The aim is to find the strain along [110] under uniaxial stress at which HfN (rock salt) has a density of 13.749 g/cm³, within 0.007 g/cm³. Method: r2SCAN in the unnamed code. Calculations can be done at -0.8, 0, +0.8 and +1.6 % and at no other setting.

A run at 0 % yields 13.799 g/cm³. The current value is too high. It is known that stretching a crystal usually lowers its density. This points to +0.8 %, and the run there gives 13.750 g/cm³. This is within the tolerance of the target, so the search ends.